Among 11 crystals that contain zinc, one with a density of 11.36 g/cm³, within 0.30 g/cm³, is sought. The density is obtained with PBE in the unnamed plane-wave code, one candidate per run.

For each candidate, the mean atomic mass is available in advance:

```
candidate    structure  mean atomic mass (u)
ZnSn2N3           Imm2                  57.5
MgZn2TeSe2       P-6m2                  73.4
ZnW3        Cu3Au type                 154.2
Zn4BeO          P6/mmm                  47.8
ZnS               Cmmm                  48.7
ZnTl2             I4mm                 158.0
Zn5CdS6           P31m                  52.6
ZnOsTe          P4/nmm                 127.7
MgZn3Se3S       Pmn2_1                  61.2
Zn3H              C2/m                  49.3
ZnBr2         fluorite                  75.1
```

For crystals that contain zinc, earlier results link a higher mean atomic mass with a higher density in most cases. Candidates are picked on that basis. MgZn2TeSe2 is calculated first and gives 4.67 g/cm³. The value falls short of the target, so the search moves to a higher mean atomic mass. ZnW3, at 154.2 u, gives 16.47 g/cm³. Joining the two most recent results by a straight line indicates a mean atomic mass of about 119.2 u. Among those left, ZnOsTe (127.7 u) lies nearest and gives 11.17 g/cm³. The value falls inside the tolerance. This is the crystal the search was for.